**Selection among crystals of space group P4/mmm that contain gallium by mean nearest-neighbour distance**

Among 12 crystals of space group P4/mmm that contain gallium, which one has a mean nearest-neighbour distance of 2.6581 Å, to within 0.0300 Å? Candidates are calculated one after the other with PBE in VASP.

The table below gives the known mean atomic mass of every candidate.

```
candidate  mean atomic mass (u)
Y2Ga8Cu                      73
LaLuGa2O6                    55
La6GaAs                     122
Mn3Zn2Ga                     61
Ga2Ru                        80
BaGa4Cu3                     76
GaInS2                       62
Mn6Ga2CN                     50
BaGa4Ag3                     92
La2ScGaO6                    49
GaPt5P                      154
GaInTeSe                     98
```

Earlier results for crystals of space group P4/mmm that contain gallium show that those with a higher mean atomic mass mostly have a larger mean nearest-neighbour distance. This relation is used to guide the choice of candidates.

For La6GaAs, the first crystal considered, the calculation gives 3.4464 Å. Being above the target, this result points to a crystal with a lower mean atomic mass. Mn3Zn2Ga, whose mean atomic mass is 61 u, gives 2.6387 Å. This crystal is therefore the one sought, and the search ends after two runs.